Screening crystals of space group Fmm2 for a target degree of spin polarisation near the Fermi level

The search covers 14 crystals of space group Fmm2, with a target degree of spin polarisation near the Fermi level of 95 % and a tolerance of 2 %. The degree of spin polarisation near the Fermi level of one candidate at a time is calculated with PBEsol in VASP 6.6.1.

Each candidate is listed below with its mean atomic mass, which is already known.

| candidate | mean atomic mass (u) |
|---|---|
| Tl2OsBr3Cl3 | 105 |
| CoNi2PtB2 | 66 |
| Fe3CoB2 | 41 |
| TiVMn2B2 | 38 |
| MnFe2Co2 | 57 |
| Fe3CoNi | 57 |
| FeCoPd2B2 | 58 |
| MnCoNi2B2 | 42 |
| FeCoNi2B2 | 42 |
| FeCoPt2B2 | 88 |
| MnFe2NiB2 | 41 |
| Co7Pt | 76 |
| CoNi3B2 | 43 |
| FeCo2NiB2 | 42 |

Among crystals of space group Fmm2, those with a higher mean atomic mass have mostly had a higher degree of spin polarisation near the Fermi level in earlier results, and the search uses this as a guide. The search starts with FeCo2NiB2, which gives 48 %. Too low. Moving to a higher mean atomic mass, the next candidate is Co7Pt (76 u), with a result of 64 %. With the result too low, the search turns to a higher mean atomic mass. Tl2OsBr3Cl3, with 105 u, gives 95 %. The result agrees with the target of 95 % within the tolerance. The search ends with this crystal.